Data on Si3N4 (P31c): volume per atom versus biaxial strain in the (0001) plane

The aim here is to find the biaxial strain in the (0001) plane at which the volume per atom of Si3N4 (P31c) reaches 10.967 Å³ within 0.020 Å³, using MACE-MPA-0 calculations in MACE. Runs are available at -1, 0, +1 and +2 % and at no other settings, which means the setting in question can only be one of these.

A first calculation at 0 % yields 10.643 Å³. It is known that stretching a crystal usually gives it more volume. With the current value too low, this pointed the search toward +2 %, and the run there gave 10.964 Å³. That is close enough to 10.967 Å³ to fall within the tolerance, and no further runs were needed.